Our goal is a transverse speed of sound of 2.328 km/s, within 0.060 km/s, among 11 crystals of two elements. We compute the transverse speed of sound of one candidate after another with PET-OMAD-S in UPET. The next table collects the mean nearest-neighbour distance for each candidate, as found in earlier calculations.

| candidate | structure | mean nearest-neighbour distance (Å) |
|---|---|---|
| Ru3Si2 | P-3m1 | 2.4120 |
| SiGe | Imm2 | 2.3768 |
| BaSe | rock salt | 3.2807 |
| AlIr | CsCl type | 2.5886 |
| Ge3Sn | Fmm2 | 2.5139 |
| BaCd | CsCl type | 3.5957 |
| PdIr | P4/mmm | 2.7098 |
| NaPt2 | cubic Laves | 2.7960 |
| CrSi2 | P6_422 | 2.4538 |
| Ba2Sb | I4/mmm | 3.5299 |
| LiPd3 | Cu3Au type | 2.6967 |

Among crystals of two elements, a larger mean nearest-neighbour distance mostly goes with a lower transverse speed of sound, according to earlier results. This guides our next pick. We start with CrSi2, whose transverse speed of sound comes out at 5.244 km/s. We need a lower value, so we choose BaCd, with a larger mean nearest-neighbour distance of 3.5957 Å. Its result is 1.500 km/s. The last two results, on a straight line, place the target at a mean nearest-neighbour distance near 3.3432 Å. BaSe lies closest with 3.2807 Å and gives 2.012 km/s. The value is too low. Next comes PdIr, whose mean nearest-neighbour distance of 2.7098 Å is smaller, and it gives 2.695 km/s. That is too high, so we turn to a crystal with a larger mean nearest-neighbour distance: NaPt2, with 2.7960 Å. It gives 2.379 km/s. So this is the crystal we want. The search takes five runs in total.